Setting the mean nearest-neighbour distance of IrO2 (rutile) by pressure

Target: a mean nearest-neighbour distance of 1.9159 Å ± 0.0010 Å for IrO2 (rutile). Setting varied: pressure. Method: LDA in Quantum ESPRESSO. Runs are available only at 0, 3, 6, 9 and 12 GPa.

The search starts at 9 GPa, where the value is 1.9216 Å. The current value is too high, and pressure usually brings the atoms closer together. This points to 12 GPa as the next setting. It gives 1.9157 Å. The result matches the target of 1.9159 Å within the tolerance, so the search stops after two runs. Interpolation gives about 11.90 GPa as the setting for exactly 1.9159 Å.